Finding the right ionisation energy among films that contain magnesium

Calculations with PBEsol in the unnamed code, made one candidate at a time, are used to find which of 8 films that contain magnesium reaches an ionisation energy of 2.9 eV, within 0.1 eV. Earlier calculations already give the band gap of each candidate, as the table below shows.

| candidate | crystal structure | film | band gap (eV) |
|---|---|---|---|
| MgCd3Te4(11-20) | R3m | 9.2 Å | 1.7 |
| BaMgF4(010) | Cmc2_1 | 21.9 Å | 6.7 |
| Mg2CdSe3(010) | Cc | 19.0 Å | 2.0 |
| Mg2C(111) | antifluorite | 9.4 Å | 0.6 |
| MgZn2Hg2Te5(100) | I-4m2 | 6.7 Å | 0.9 |
| MgZnCdO3(010) | Cm | 6.6 Å | 1.4 |
| Mg2Zn2HgSe5(100) | I-4m2 | 8.3 Å | 1.4 |
| MgZn4O5(100) | I-4 | 7.2 Å | 1.3 |

For films that contain magnesium, past results indicate that the band gap and the ionisation energy tend to rise together. A larger band gap therefore points to a higher ionisation energy, which informs the next choice.

Beginning with Mg2Zn2HgSe5(100), we obtain an ionisation energy of 5.6 eV. To bring the value down, the next choice has a smaller band gap: Mg2C(111), at 0.6 eV, giving 3.0 eV. This is the crystal being sought, so the search ends here.